The target is an elastic constant C33 of 33.3 GPa, within 4.0 GPa. The candidates are 10 crystals that contain lead. One candidate at a time is calculated with PET-OMAD-S in UPET 0.3.1. Earlier calculations provide the mean nearest-neighbour distance for all candidates. The table gives them.

```
candidate	structure	mean nearest-neighbour distance (Å)
ZnPb2Te2S	P-3m1	2.90
NaPb	P4/mmm	3.36
MgPbTeSe	P3m1	2.77
CaPbS2	P4/mmm	2.89
Si5Pb3	R3m	2.49
Si7Ge4PbC4	P3m1	2.10
SiPb9	R3m	2.90
CdPbSe2	P3m1	2.71
BaPb3Se2S2	R-3m	3.04
Cd5PbSe6	P-3m1	2.83
```

Earlier results for crystals that contain lead show a trend. Those with a larger mean nearest-neighbour distance mostly have a lower elastic constant C33. This guides the choice of candidate.

The calculation for ZnPb2Te2S comes first. Its elastic constant C33 is 84.6 GPa. The target is lower. Hence NaPb is tried, whose mean nearest-neighbour distance is larger at 3.36 Å. Its value is 30.9 GPa. This crystal is the one that was looked for.